The question here is at which share of Pd replaced by Ni the volume per atom of Pd2Ge (P-62m) reaches 15.1 Å³, to within 0.2 Å³. We answer it with r2SCAN calculations in VASP. The runs are restricted to 0, 33.3, 50, 83.3 and 100 %. No other settings can be used.

A first calculation at 50 % yields 13.5 Å³.

That falls short of the target. To find out which way to go, we add a run at 0 %, and it gives 15.1 Å³.

That is close enough to the target of 15.1 Å³, and the search stops after two runs.